Thickness of a film with (11-20) faces and the ionisation energy of AlInSbAs (P3m1)

The question addressed here is at which thickness of a film with (11-20) faces the ionisation energy of AlInSbAs (P3m1) comes to 5.31 eV within 0.01 eV. Calculations with r2SCAN in the unnamed plane-wave code provide the answer. Calculations are available only at the settings 6.5, 8.6, 10.8 and 13 Å.

The opening run is made at 13 Å and gives 5.14 eV. The value from the first run, made at the end of the available range, is too low. The search accordingly moves to the settings that remain on one side, beginning with 10.8 Å, which gives 5.21 eV. The direction was correct but the change too small. A run further on, at 8.6 Å, yields 5.31 eV. This is within the tolerance, and the search ends after three runs.